**Screening films that contain gallium for a specified surface energy**

Sought: one of 11 films that contain gallium with a surface energy of 0.465 J/m², within 0.040 J/m². Candidates are calculated one at a time with MACE-MPA-0 in MACE. The table gives the mean nearest-neighbour distance of every candidate from earlier calculations.

```
candidate        crystal structure    film  mean nearest-neighbour distance (Å)
GaN(10-10)                wurtzite  11.2 Å                                 1.91
AlGaO3(0001)                   R-3   8.9 Å                                 1.87
GaInAs2(100)                    C2  14.8 Å                                 2.53
InGaZnO4(11-20)                R3m   6.6 Å                                 1.97
MgSc2Ga2(100)               P4/mbm  10.8 Å                                 2.75
AlGa3As2P2(010)                 Cm   6.0 Å                                 2.36
AlGa2As3(100)                 Imm2   4.1 Å                                 2.44
AlGa3Sb4(010)                   Cm   4.3 Å                                 2.64
GaInSbP(11-20)                 R3m   8.5 Å                                 2.47
LuGaO3(001)                   C2/m  11.9 Å                                 1.91
CsGaS2(001)                   C2/c  16.6 Å                                 2.60
```

The choice is guided by earlier results for films that contain gallium: a larger mean nearest-neighbour distance usually comes with a lower surface energy.

Starting with AlGaO3(0001) gives a surface energy of 1.004 J/m².

This is too high, so the next candidate has a larger mean nearest-neighbour distance: AlGa2As3(100), with 2.44 Å. It gives 0.568 J/m².

Following a linear estimate, the target should lie at a mean nearest-neighbour distance of about 2.57 Å. No remaining crystal is closer to this than CsGaS2(001), at 2.60 Å. Its result is 0.365 J/m².

Drawing a straight line through the two most recent results points to a mean nearest-neighbour distance of roughly 2.52 Å. Among the candidates left, GaInAs2(100) lies closest, at 2.53 Å, and its calculation returned 0.488 J/m².

This is within the tolerance, and the search stops at this crystal after four runs.